The mean nearest-neighbour distance of NaCl (rock salt) depends on the thickness of a film with (001) faces. Using PBEsol in VASP, we search for the setting that brings it to 2.761 Å, within 0.001 Å. Runs are available at 5.6, 8.4, 11.2 and 14 Å and at no other settings.

We begin at 8.4 Å and obtain 2.773 Å. The value is above the target, and one run alone does not indicate the direction of change. A second run at 5.6 Å gives 2.761 Å. This result lies within the tolerance of the target, and the search ends here.